### Search among crystals of space group P2_1/m for a prescribed minimum optical phonon frequency

From a set of 12 crystals of space group P2_1/m, a crystal with a minimum optical phonon frequency of 194 cm⁻¹, within 4 cm⁻¹, is to be found by successive PET-OMat-S calculations with UPET. The following table lists the candidates together with their bulk modulus, taken from earlier calculations.

| candidate | bulk modulus (GPa) |
|---|---|
| NiRuGe2 | 148 |
| Co2NiPd | 183 |
| ZrHfTaN3 | 267 |
| Si2PbN4 | 157 |
| MnCoB2 | 258 |
| PdPtSi2 | 157 |
| CoPtSiGe | 163 |
| Al3CoNi2 | 161 |
| TiTaCo2Si2 | 197 |
| TiVCo2Si2 | 188 |
| VPt2Si | 140 |
| Mn2CoNiP2 | 175 |

Candidates are selected on the basis that, for crystals of space group P2_1/m, earlier results mostly link a higher bulk modulus with a higher minimum optical phonon frequency. A value of 45 cm⁻¹ is obtained for PdPtSi2, the first candidate. Since this result is too low, a crystal with a higher bulk modulus is selected next: MnCoB2, with 258 GPa, which gives 192 cm⁻¹. This crystal is therefore the one sought, and the search was ended after two runs.